This section seeks the strain along [1-100] under uniaxial stress that brings the minimum direct gap of LuAl3O6 (R3) to 4.99 eV within 0.01 eV, using a series of PBE calculations in the unnamed code. The set of settings at which calculations were possible is limited to -1.6, -0.8, 0, +0.8 and +1.6 %.

The search begins at 0 %, where the value obtained is 4.97 eV. The result falls short of the target, but one run alone does not show which way to move. A second run at +1.6 % gives 4.85 eV.

This step proved to be in the wrong direction, and the next calculation is made on the other side, at -0.8 %. The value obtained is 5.03 eV. The search ends without a suitable setting. Although 4.99 eV lies between the results for -0.8 % and 0 %, which are adjacent among the available settings, both fall outside the tolerance. Of these, 0 % comes closest, giving 4.97 eV, and a straight line between the two results would reach the target near -0.27 %.